The aim of this search is to identify, among 8 crystals that contain phosphorus, one whose elastic constant C11 equals 115 GPa to within 3 GPa. Each candidate was calculated individually with SevenNet 0.13.0 at the SevenNet-l3i5 level.

Earlier calculations provide the formation energy for every candidate. These values are collected in the following table.

| candidate | formation energy (eV/atom) |
|---|---|
| Al4InP5 (R3m) | -0.544 |
| GaIn3Sb2P2 (R3m) | -0.108 |
| Al5AsP4 (R3m) | -0.615 |
| Ti2NbP2C (P3m1) | -0.990 |
| In6As5P (P3m1) | -0.230 |
| Al3In2As3P2 (R3m) | -0.397 |
| Al5As2P3 (R3m) | -0.586 |
| SrCa2P2 (P-3m1) | -1.134 |

Previous results for crystals that contain phosphorus show a general tendency for the elastic constant C11 to be lower when the formation energy is higher, and candidates were chosen with this in mind.

For GaIn3Sb2P2, taken first, the result is 65 GPa. The result is under the target, so we moved to Al3In2As3P2, a crystal with a lower formation energy (-0.397 eV/atom). Its value is 108 GPa. The last two results, connected by a straight line, point to a formation energy of around -0.444 eV/atom. Of those remaining, Al4InP5 lies nearest at -0.544 eV/atom and yields 132 GPa. After three runs, the search was stopped without a match. On the basis of the results obtained and the rule used to guide the search, the crystal sought should have a formation energy between -0.544 eV/atom and -0.397 eV/atom, but none of the untried candidates falls within this range. The closest value found was that of Al3In2As3P2, at 108 GPa.